### A screen of crystals of space group P4/mmm by volume per atom

This brief searches 16 crystals of space group P4/mmm for one whose volume per atom is 14.600 Å³, to within 0.600 Å³. Each candidate is calculated in turn with LDA, using CP2K. The candidates and their known values of the mean atomic mass are given below.

```
candidate	mean atomic mass (u)
HgCdTe2	142.1
TiGa	58.8
TiVGe2	61.0
TiAl	37.4
SnPb3S4	108.6
TlCu4Se3	86.9
Al8NiCuMo2	44.2
LaYGa2O6	46.3
RbCu4S3	54.5
Al2InF9	28.3
Cs2HF	71.5
TiGe3O6	36.2
Ti2CN	30.4
Al2CoCu	44.1
Ge2Sn2TeSe3	93.4
Ga2SbP	73.0
```

Earlier results indicate that, for crystals of space group P4/mmm, the volume per atom is mostly larger where the mean atomic mass is higher. The choice of candidates follows this pattern. The search begins with LaYGa2O6. Its volume per atom is 11.031 Å³. Too low. A higher mean atomic mass should help, so TiVGe2 (61.0 u) comes next and yields 15.492 Å³. A linear estimate from the last two results places the target near a mean atomic mass of 58.1 u. The closest remaining candidate is TiGa (58.8 u), which yields 14.672 Å³. With this result, the search has found its crystal after three runs.